### Finding a target maximum zone-centre phonon frequency without LO shift among crystals of four elements

Using r2SCAN in the unnamed code, we calculate the maximum zone-centre phonon frequency without LO shift of 11 crystals of four elements one at a time until one reaches 792 cm⁻¹, within 20 cm⁻¹. Previous calculations supply the mean nearest-neighbour distance for all candidates, which the table shows.

```
candidate    structure  mean nearest-neighbour distance (Å)
AlGa2InAs4        P3m1                                 2.48
SrLi2Ta2O7      I4/mmm                                 2.03
AlGa2In3As6       P3m1                                 2.52
In3SbAsP          P3m1                                 2.63
ZnCu2SiS4       Pmn2_1                                 2.20
Mg3Zn3Se2S4       P3m1                                 2.40
Nb2VCN2          P-6m2                                 2.16
HfTiPC          P4/mmm                                 2.36
MgCd5Se3S3        P3m1                                 2.56
BaSrZr2O6         Imm2                                 2.20
Ag2HIO            Pnma                                 1.82
```

For crystals of four elements, earlier results link a larger mean nearest-neighbour distance to a lower maximum zone-centre phonon frequency without LO shift in most cases. We let this steer the search. We begin the search with ZnCu2SiS4 and obtain 516 cm⁻¹. The value is too low. Next comes Nb2VCN2, whose mean nearest-neighbour distance of 2.16 Å is smaller, and it gives 676 cm⁻¹. The result falls short, so we pick SrLi2Ta2O7, whose mean nearest-neighbour distance is smaller at 2.03 Å. We obtain 789 cm⁻¹. With this crystal the search is complete after three runs, since it is the one we are looking for.